**Tuning the in-plane stress of Cs2HgF4 (I4/mmm) by changing the biaxial strain in the (001) plane**

In this example we wanted to know at which biaxial strain in the (001) plane the in-plane stress of Cs2HgF4 (I4/mmm) reached 1.553 GPa, within 0.200 GPa. We answered this with LDA calculations in the unnamed plane-wave code. We restricted ourselves to -3, -1.5, +1.5 and +3 %, because no calculations could be carried out at any other setting.

We began with a run at -1.5 %, which gave -1.001 GPa. At this point the value was too low. We knew that more stretching needs more tensile stress, so we chose +1.5 % as the next setting, on the side that this pointed to. It gave 0.812 GPa. From the last two points, a straight line gave about +2.7 % for the target. The nearest available setting was +3 %. It gave 1.524 GPa. This was within the tolerance, so the search stopped here.

The following table summarizes each run described above, from the first to the last.

\begin{tabular}{lr}
\hline
strain (\%) & in-plane stress (GPa) \\
\hline
-1.5 & -1.001 \\
1.5 & 0.812 \\
3 & 1.524 \\
\hline
\end{tabular}